Using VASP with PBEsol, I searched for the pressure at which the minimum optical phonon frequency of MgZnSeS (P3m1) comes to 39.5 cm⁻¹, within 0.9 cm⁻¹. The runs are limited to the following settings: 0, 1.5, 3 and 6 GPa.

Starting at 1.5 GPa gives 52.1 cm⁻¹. That's too high, and one run doesn't show which way to go, so the next is at 3 GPa. It gives 47.7 cm⁻¹.

A straight line through the last two runs reaches the target at about 5.8 GPa. The nearest available setting is 6 GPa, which gives 40.1 cm⁻¹. This one is inside the tolerance, and the search ends with three runs.

Here are all the runs described above, in the order they were made.

| pressure (GPa) | min. optical phonon at Γ (cm⁻¹) |
|---|---|
| 1.5 | 52.1 |
| 3 | 47.7 |
| 6 | 40.1 |